Using the thickness of a film with (11-20) faces to bring the work function of NaCoO2 (R-3m) to a chosen value

We used the unnamed code with PBEsol to work out which thickness of a film with (11-20) faces gave NaCoO2 (R-3m) a work function of 3.277 eV, allowing 0.001 eV either way. Only the settings 5.8, 7.2, 8.7 and 10.1 Å are admissible for the calculations.

Our first try was at 8.7 Å, which came out at 3.279 eV. Since the result was too high and one run said nothing about the direction, the next run went at 5.8 Å. It came out at 3.360 eV. The result moved away from the target, so 10.1 Å, on the other side, came next. It gave 3.276 eV. That fell inside the tolerance, and we were done after three runs.